Search over 10 crystals of four elements for a transverse speed of sound of 2.133 km/s, within 0.080 km/s. One MACE-MPA-0+D3(BJ) calculation per candidate, run in MACE 0.3.16. The table lists the mean atomic mass, known beforehand, for each candidate.

```json
[
  {"candidate": "Li2SnS2O", "structure": "P1", "mean atomic mass (u)": 35.45},
  {"candidate": "Sr2TiSnO6", "structure": "Fm-3m", "mean atomic mass (u)": 43.78},
  {"candidate": "BaSn2PbO6", "structure": "Pmm2", "mean atomic mass (u)": 67.79},
  {"candidate": "Mg2SiGeO6", "structure": "Cm", "mean atomic mass (u)": 24.53},
  {"candidate": "AlGa5Sb2As4", "structure": "P1", "mean atomic mass (u)": 76.57},
  {"candidate": "Na2Sb2TeSe3", "structure": "Pm", "mean atomic mass (u)": 81.75},
  {"candidate": "Ge2SnS2O4", "structure": "P1", "mean atomic mass (u)": 43.57},
  {"candidate": "Bi5SbTe4S5", "structure": "Cm", "mean atomic mass (u)": 122.49},
  {"candidate": "MgCd3Se2S2", "structure": "Cmm2", "mean atomic mass (u)": 72.95},
  {"candidate": "Ba2YNbO6", "structure": "P4/mmm", "mean atomic mass (u)": 55.25}
]
```

Among crystals of four elements, a higher mean atomic mass has mostly gone with a lower transverse speed of sound in earlier results. The search uses this to pick candidates.

Li2SnS2O is calculated first and gives 2.291 km/s.

Too high, so a crystal with a higher mean atomic mass is next: Ge2SnS2O4 (mean atomic mass 43.57 u). It gives 2.083 km/s.

This crystal is the one that was looked for, and the search ends.